At which number of layers does the density of states near the Fermi level of TaTeSe (R3m) reach 0.89 states/eV per atom, within 0.01 states/eV per atom? Calculations with PBE+D3(BJ) in VASP are used to answer this question. Within this study, a crystal can be computed at 1, 2, 3 and 4 layers only.

A first calculation at 3 layers yields 0.87 states/eV per atom. The result is too low. To learn which way the value moves, a second calculation is made at 2 layers, which returns 0.89 states/eV per atom. This meets the target within the tolerance, and two runs were needed in all.